Dependence of the density of GaIn3O6 (R3) on biaxial strain in the (10-10) plane

The aim is the biaxial strain in the (10-10) plane giving GaIn3O6 (R3) a density of 6.974 g/cm³, within 0.010 g/cm³, found by PBEsol calculations in VASP. The computed data cover only the settings -1.6, -0.8, 0, +0.8 and +1.6 %.

Initially, at 0 %, the value is 7.092 g/cm³. The result is too high, and because stretching a crystal usually lowers its density, the correction points toward +0.8 %. The run there gives 7.030 g/cm³. A linear estimate places the target at about +1.52 %. The run at the nearest setting, +1.6 %, yields 6.968 g/cm³. The target of 6.974 g/cm³ is thus met within the tolerance.